# Finding the strain along [010] under uniaxial stress that gives Mn2Fe2Ni3Pd (Pmmm) the density I want

Which strain along [010] under uniaxial stress brings the density of Mn2Fe2Ni3Pd (Pmmm) to 8.502 g/cm³, within 0.005 g/cm³, can be answered with MACE-MPA-0 calculations in MACE, and that is what was done here. The choice is restricted to -1.5, -0.75, 0, +0.75 and +1.5 %, since those are the only settings at which runs can be made.

The first run, at 0 %, gives 8.455 g/cm³. The value so far is too low, and since stretching a crystal usually lowers its density, the next setting to try is -0.75 %, which gives 8.479 g/cm³. Following a linear estimate based on the last two runs, the target lies near -1.47 %. The nearest available choice, -1.5 %, gives 8.502 g/cm³. That meets the target within the tolerance, so we can stop here.